Runs with MACE-MPA-0 in MACE are used to pin down the biaxial strain in the (001) plane at which the strain normal to the plane of LiAg2 (cubic Laves) equals -1.08 %, to within 0.20 %. For reference, the available settings are -2, -1, +1 and +2 %, and no others.

The first run, at -2 %, gives 2.34 %. +1 % was chosen next because a crystal that is stretched in a plane usually gets thinner across it and the last value was too high. It comes out at -1.17 %. That is near enough to -1.08 %. Search finished after two runs. If one interpolates between the runs, the setting for exactly -1.08 % comes out near +0.92 %.